This search identifies, among 13 crystals that contain silicon, a crystal whose band gap equals 4.548 eV within 0.200 eV, calculating one candidate at a time (B3LYP, VASP). The calculations use structures previously relaxed with r2SCAN.

The table gives the known mean atomic mass of every candidate.

\begin{tabular}{lrr}
\hline
candidate & structure & mean atomic mass (u) \\
\hline
SiC & zinc blende & 20 \\
SiGeO4 & Cc & 27 \\
HfSiC2 & Pmc2\_1 & 58 \\
Si2SnO6 & C2/c & 30 \\
Zn2SiGeN4 & Pc & 36 \\
Mg2Si & antifluorite & 26 \\
TiSiO4 & Cc & 23 \\
Cu2HgSiTe4 & I-42m & 108 \\
SiS2 & I-42d & 31 \\
Si2GeO6 & C2/c & 25 \\
SiO2 & P6\_222 & 20 \\
Cd2SiGeAs4 & I-4 & 78 \\
Si5Ge & P3m1 & 36 \\
\hline
\end{tabular}

Among crystals that contain silicon, a higher mean atomic mass has mostly gone with a smaller band gap in earlier results, and this guides the search.

1. The calculation begins with TiSiO4 and yields 5.988 eV.
2. This is too high, so a crystal with a higher mean atomic mass follows: Zn2SiGeN4 (36 u), giving 4.613 eV.

The search stops here: this is the crystal sought.